For Sc2GeTe3Se (Imm2), we look for the biaxial strain in the (100) plane that gives a mean nearest-neighbour distance of 2.783 Å within 0.002 Å. The mean nearest-neighbour distance is calculated with PBEsol, using Quantum ESPRESSO 7.5. Only the following settings can be used in a run: -2.25, -1.5, -0.75 and 0 %.

The first setting tried is 0 %, which gives 2.793 Å.

The next run uses -0.75 % and gives 2.782 Å. This choice follows from two facts: the value so far is too high, and stretching a crystal usually moves its atoms apart. No further runs are needed, because this value is within the tolerance. In total, the search took two runs.